# Search among crystals that contain tin for a given Fermi velocity

The question is which of 8 crystals that contain tin reaches a Fermi velocity of 4.456 ×10⁵ m/s, with a tolerance of 0.300 ×10⁵ m/s. Candidates are calculated individually with WC in SIESTA. All structures had previously been relaxed with PBE.

The following table gives the known mean atomic mass of each candidate.

| candidate | mean atomic mass (u) |
|---|---|
| AuSn (NiAs type) | 158 |
| ZnFeNiSn (P4mm) | 75 |
| CoSn (NiAs type) | 89 |
| CuSn (NiAs type) | 91 |
| RhSn (NiAs type) | 111 |
| AgSnTeSe (R3m) | 108 |
| PtSn (NiAs type) | 157 |
| MnNi2Sn (Heusler) | 73 |

Among crystals that contain tin, a higher mean atomic mass has mostly gone with a higher Fermi velocity in earlier results. The choice of candidates follows this trend. Starting with CuSn, the result is 11.609 ×10⁵ m/s. The result is too high, so the next candidate has a lower mean atomic mass: MnNi2Sn, at 73 u. It gives 4.602 ×10⁵ m/s. This crystal is the one that was looked for, and the search ends here.